PET-OMat-S calculations in UPET 0.3.1, done one candidate at a time, are used to find which of 12 crystals that contain niobium has a formation energy within 0.040 eV/atom of -0.696 eV/atom.

Earlier calculations provide the mean nearest-neighbour distance of all candidates, listed here.

| candidate | mean nearest-neighbour distance (Å) |
|---|---|
| NbGaCS (R3m) | 2.2631 |
| NbGe3 (Pm-3n) | 2.6587 |
| Nb3VN4 (R-3m) | 2.1739 |
| NbN (P6_3/mmc) | 2.2313 |
| SrNb2C2 (P2/m) | 2.2397 |
| Ta3Nb2C5 (Immm) | 2.2368 |
| Ti3NbCu2 (P4/mmm) | 2.7147 |
| HfNb2CN2 (C2/m) | 2.2090 |
| Ti2NbMoSi4 (Pmm2) | 2.6114 |
| Nb3V2N5 (I4/mmm) | 2.1306 |
| Nb3V (Pmma) | 2.7281 |
| HfNb2CrC4 (R3m) | 2.2027 |

We can use a trend from earlier results for crystals that contain niobium: those with a larger mean nearest-neighbour distance mostly show a higher formation energy.

We start with NbGaCS, which gives -0.191 eV/atom. Because the last result is too high, the next choice is Nb3VN4, a crystal with a smaller mean nearest-neighbour distance (2.1739 Å). It gives -0.925 eV/atom. From a straight line through the two most recent results, the target corresponds to a mean nearest-neighbour distance of about 2.2017 Å. The closest remaining crystal is HfNb2CrC4 (2.2027 Å), with a result of -0.443 eV/atom. After three runs, we stop the search without having found the crystal we were looking for. The rule we followed, together with the values obtained so far, places the wanted mean nearest-neighbour distance between 2.1739 Å and 2.2027 Å. No candidate left on the list lies in that interval. The nearest value we obtained was -0.925 eV/atom, for Nb3VN4.